We sought the biaxial strain in the (100) plane at which the strain normal to the plane of Rb6Br5Cl (C2/m) reaches -0.688 % to within 0.060 %, using PBEsol calculations in VASP 6.6.1. Runs are available at -1, -0.5, +0.5 and +1 % and at no other settings.

An initial calculation at -0.5 % returned 0.320 %.

The current result was too high, and given that a crystal that is stretched in a plane usually gets thinner across it, the appropriate next setting was +1 %. This run returned -0.652 %.

With this value inside the tolerance, the search was concluded.